The task is to find, among 12 crystals that contain aluminium, a crystal whose minimum direct gap is 1.0 eV to within 0.1 eV. Each candidate is calculated in turn with PBE+D3, using GPAW 26.7.0.

From earlier calculations we know the mean nearest-neighbour distance of each candidate, and these values are collected in the table that follows.

```
candidate           mean nearest-neighbour distance (Å)
AlInO3 (R32)                                     1.9840
GaAlAs2 (P3m1)                                   2.4721
Al3SbAs2 (P3m1)                                  2.5012
AlAs (zinc blende)                               2.4691
AlAs (wurtzite)                                  2.4668
Al2InSb3 (P3m1)                                  2.6991
Al2SbP (P-4m2)                                   2.4786
AlGa4P5 (Imm2)                                   2.3795
GaAlP2 (P-4m2)                                   2.3756
Al2AsP (P-4m2)                                   2.4134
NaAlH4 (I4_1/a)                                  1.7600
AlBN2 (P-6m2)                                    1.6622
```

The choice of candidates is guided by earlier results for crystals that contain aluminium, in which a larger mean nearest-neighbour distance mostly comes with a smaller minimum direct gap. We start with AlAs (zinc blende), whose minimum direct gap comes out as 1.9 eV. Since we are above the target, the next candidate should have a larger mean nearest-neighbour distance. We choose Al2InSb3, whose mean nearest-neighbour distance is 2.6991 Å, and get 0.6 eV. That falls short of the target, so we move to Al2SbP, which has a smaller mean nearest-neighbour distance of 2.4786 Å. The calculation gives 0.6 eV. The result lies below the target. Following the rule of thumb, we pick a crystal whose mean nearest-neighbour distance is smaller, namely GaAlAs2 (P3m1) (2.4721 Å), and obtain 0.7 eV. No untried candidate has a mean nearest-neighbour distance between 2.4691 Å and 2.4721 Å, which is the range that the results so far and the guiding rule point to for the crystal we are after. The search for a crystal meeting the target of 1.0 eV therefore finishes after four runs without a match, and the best result remains that of GaAlAs2 (P3m1), at 0.7 eV.